Matching a wanted band gap within crystals that contain fluorine

The task is to find, among 10 crystals that contain fluorine, a crystal whose band gap is 1.6 eV within 0.2 eV. Calculations with PBEsol in the unnamed plane-wave code treat one candidate after another. For every candidate, the mean atomic mass is known in advance:

| candidate | mean atomic mass (u) |
|---|---|
| YOF (P4/nmm) | 41.3 |
| ScOF (P4/nmm) | 26.7 |
| CaF2 (Pnma) | 26.0 |
| HgF (I4/mmm) | 109.8 |
| SbS2NF6 (C2/m) | 31.4 |
| AlTlF4 (P4/mmm) | 51.2 |
| BaMgF4 (Cmc2_1) | 39.6 |
| HfVF6 (Fm-3m) | 42.9 |
| PbBrF (PbFCl type) | 102.0 |
| AgPbSeF (P4/nmm) | 103.3 |

Previous work on crystals that contain fluorine shows that their mean atomic masses and band gaps mostly move in opposite directions, which guides the selection.

1. Starting with PbBrF, we obtain a band gap of 2.5 eV.
2. The last value is too high. A higher mean atomic mass points to HgF, at 109.8 u, which gives 1.7 eV.

The search stops here, since this crystal meets the requirement. It took two runs.